At which share of Ba replaced by Sr does the mean nearest-neighbour distance of Ba (bcc) reach 4.1857 Å, within 0.0090 Å? This section answers the question with PET-OMAD-S calculations in UPET 0.3.1. Calculations are available only at 0, 25, 50, 75 and 100 %.

The search starts at 0 %, where the result is 4.2302 Å. A value that is too high at the extreme setting of the range leaves only one direction open. The search continued with 50 % and obtained 4.1574 Å. A straight line through the last two runs reaches the target at about 31 %. The nearest available setting is 25 %, which gives 4.1801 Å. The value falls within the tolerance, which ends the search after three runs.

The table below lists all runs described above in the order in which they were carried out.

\begin{tabular}{lr}
\hline
share replaced (\%) & mean nearest-neighbour distance (Å) \\
\hline
0 & 4.2302 \\
50 & 4.1574 \\
25 & 4.1801 \\
\hline
\end{tabular}